Search among crystals that contain aluminium for a target band gap

Calculations with vdW-DF3-opt1 in Quantum ESPRESSO 7.5 were run on 9 crystals that contain aluminium, one at a time, to find one whose band gap reached 1.991 eV within 0.080 eV. Before these runs, the structures had been relaxed using r2SCAN. Known beforehand, the mean atomic mass of each candidate is listed below.

```
candidate     structure  mean atomic mass (u)
InAlSb2          Pmn2_1                 96.33
V4AlGaBi2O16         P1                 40.60
InAlN2           Pmn2_1                 42.45
V2AlBiO8            P-1                 38.82
Al2CuAgTe4         Aem2                 91.97
AlCu3Pt4         I4/mmm                124.74
Al2CuAgTe4         Ama2                 91.97
Ti4Al5Ag         P4/mmm                 43.42
Al2CuAgTe4          I-4                 91.97
```

Previous results for crystals that contain aluminium had shown that the band gap was mostly smaller where the mean atomic mass was higher. This was used to pick candidates.

The first crystal calculated was InAlSb2, with a result of 0.331 eV. Since the value was too low, the next candidate needed a lower mean atomic mass. V2AlBiO8, at 38.82 u, was run and gave 1.975 eV. Its result lay within the tolerance, so this was the crystal looked for. The search ended after two runs.